### Search over biaxial strain in the (0001) plane for a chosen mean nearest-neighbour distance of SiC (R3m)

Question: at which biaxial strain in the (0001) plane does the mean nearest-neighbour distance of SiC (R3m) reach 1.871 Å, within 0.001 Å? Answered with PBEsol calculations in VASP. Calculations can be done at -1, -0.5, 0, +0.5 and +1 % only.

The first run, at 0 %, gives 1.886 Å. The value so far is too high. Since stretching a crystal usually moves its atoms apart, the next setting is −0.5 %, which gives 1.879 Å. The last two points put the target near −1.07 % on a straight line. Run at −1 %, the nearest available, gives 1.872 Å. That lies close enough to the target of 1.871 Å, and the search stops here after three runs.